Crystals of space group I4_1md screened for a target band gap

We search 13 crystals of space group I4_1md for a band gap of 0.68 eV, within 0.10 eV. Each candidate needs its own calculation. These use LAK in VASP 6.6.1. Before these calculations, all structures were relaxed with PBEsol. The mean atomic mass is already known for each candidate. The table lists it.

<table>
<tr><th>candidate</th><th>mean atomic mass (u)</th></tr>
<tr><td>WMoN</td><td>98</td></tr>
<tr><td>NbAs</td><td>84</td></tr>
<tr><td>HfTiO4</td><td>48</td></tr>
<tr><td>SnSiO4</td><td>35</td></tr>
<tr><td>BaInAs</td><td>109</td></tr>
<tr><td>BaInBi</td><td>154</td></tr>
<tr><td>NbN</td><td>53</td></tr>
<tr><td>SiGeO4</td><td>27</td></tr>
<tr><td>NbP</td><td>62</td></tr>
<tr><td>NbNO</td><td>41</td></tr>
<tr><td>TaAlO4</td><td>45</td></tr>
<tr><td>WSnO4</td><td>61</td></tr>
<tr><td>TaVO4</td><td>49</td></tr>
</table>

Among crystals of space group I4_1md, a higher mean atomic mass mostly goes with a smaller band gap. This is known from earlier results. It guides the choice of candidates.

1. The first calculation is for WMoN. It gives 0.00 eV.
2. Too low. We move to a lower mean atomic mass and choose NbAs (84 u). The result is 0.00 eV.
3. This is too low. So we pick a crystal with a lower mean atomic mass: NbP, with 62 u. It gives 0.00 eV.
4. We are below the target. Next is HfTiO4, with a lower mean atomic mass of 48 u. Its result is 2.93 eV.
5. A straight line through the last two results puts the target at a mean atomic mass of about 59 u. Of the remaining candidates, WSnO4 comes nearest, with 61 u. It gives 0.00 eV.
6. A linear estimate from the last two results points to a mean atomic mass near 58 u. The closest remaining candidate is NbN (53 u). The result is 0.65 eV.

This crystal meets the tolerance. The search ends after six runs.